Screening crystals of four elements by effective hole mass

Which of 11 crystals of four elements has an effective hole mass of 1.31 mₑ, within 0.03 mₑ? The effective hole mass is calculated for one candidate at a time with r2SCAN in the unnamed plane-wave code. The table lists the minimum direct gap of each candidate, taken from earlier calculations.

| candidate | minimum direct gap (eV) |
|---|---|
| CaMg2Hg3O6 (C2/m) | 2.81 |
| GaPSe2S2 (C2) | 2.35 |
| AlGaIn2O6 (P-6m2) | 2.82 |
| ZrHf2GeO8 (R3m) | 2.81 |
| ScIn2BN4 (P3m1) | 0.95 |
| YScAl2O6 (Imm2) | 4.36 |
| HfTiSi2S8 (I-4m2) | 1.24 |
| Cd3Hg2SeS4 (I-4m2) | 0.50 |
| ScPb2SbO6 (Amm2) | 1.74 |
| Al2GaInN4 (Pm) | 2.11 |
| ScAl2GaO6 (P-3m1) | 4.17 |

Among crystals of four elements, a larger minimum direct gap has mostly gone with a larger effective hole mass in earlier results, and the search uses this.

The first candidate is AlGaIn2O6, with an effective hole mass of 1.89 mₑ.

The last result is above the target, so ScIn2BN4 follows, whose minimum direct gap of 0.95 eV is smaller. It yields 0.46 mₑ.

By a linear estimate, the target corresponds to a minimum direct gap of about 2.06 eV. The next candidate is Al2GaInN4, nearest at 2.11 eV, which gives 0.61 mₑ.

The value is too low. Moving to a larger minimum direct gap, we take CaMg2Hg3O6, whose minimum direct gap is 2.81 eV, and obtain 1.29 mₑ.

With this result, the crystal fits the target of 1.31 mₑ, and no further candidates are needed. The search took four runs.